Using Quantum ESPRESSO with PBE, we search for the share of N replaced by O at which the lattice parameter a of ScAl3N4 (Pm-3m) equals 4.2392 Å, allowing 0.0030 Å. Runs can be performed at 0, 6.25, 12.5 and 25 %, but not at any intermediate setting.

Our first run is at 0 % and gives 4.2193 Å. Starting from an extreme setting, the first result came out too low. This leaves the settings on one side only, and the next run, with 6.25 %, yields 4.2240 Å. A linear estimate from the last two results points to about 26.5 %, so we run at 25 % and obtain 4.2822 Å. By a linear estimate the target lies near 11.1 %. The nearest setting we can use is 12.5 %, which gives 4.2382 Å. This matches the target of 4.2392 Å within the tolerance, so the search ends.